This problem asks for the biaxial strain in the (0001) plane that brings the mean nearest-neighbour distance of NbW2MoSe8 (P3m1) to 2.5289 Å, within 0.0010 Å. Each run is a PBE+D3(BJ) calculation in VASP. Calculations can be carried out only at the following settings: -3.6, -2.4, -1.2 and 0 %.

Starting at -2.4 %, the calculation gives 2.5342 Å.

It is known that stretching a crystal usually moves its atoms apart. As the value so far is too high, the next setting lies on the side this indicates, and the run at -3.6 % gives 2.5287 Å.

This is within the tolerance, and the search ends here.

An interpolation between the runs places the exact value of 2.5289 Å at about -3.56 %.